Searching crystals of space group Amm2 that contain oxygen for a given band gap

To find which of 11 crystals of space group Amm2 that contain oxygen reaches a band gap of 1.46 eV (within 0.10 eV), I ran B3LYP in VASP on one candidate after another. Before these calculations, the geometries had already been relaxed with PBEsol.

I started from the mean atomic mass, which is known for all candidates:

\begin{tabular}{lr}
\hline
candidate & mean atomic mass (u) \\
\hline
BaTi2SnO6 & 45 \\
La2YAlO6 & 49 \\
HfTiPb2O6 & 74 \\
Ba2HfTiO6 & 60 \\
BaTiO3 & 47 \\
BaTi2PbO6 & 54 \\
Ba2ZrTiO6 & 51 \\
Li12Mn4SO11 & 18 \\
BaCaTi2O6 & 37 \\
Li12Sc4SO11 & 17 \\
La2YScO6 & 51 \\
\hline
\end{tabular}

I chose the next candidate using a trend from earlier results: for crystals of space group Amm2 that contain oxygen, a higher mean atomic mass mostly means a larger band gap. The first candidate is La2YAlO6, and its band gap comes out as 4.71 eV. This is too high, so a crystal with a lower mean atomic mass is next: Li12Sc4SO11, with 17 u. It gives 1.41 eV. So this crystal is the answer, after two runs.